The band gap of MgZnO2 (R3m) depends on the thickness of a film with (11-20) faces, and the task is to find the setting at which it equals 2.033 eV within 0.002 eV. All calculations use PBE in GPAW. Runs can be carried out only at 4.9, 6.5, 8.2 and 9.8 Å, so the answer has to be found among these settings.

At 8.2 Å, the first run gives a value of 1.909 eV. This falls short of the target. To learn which way the setting has to go, a second run is made at 9.8 Å, giving 1.864 eV. Since the last step led away from the target, the setting is moved to the opposite side, to 4.9 Å, and gives 2.034 eV. This result lies close enough to the target, so no further runs are needed.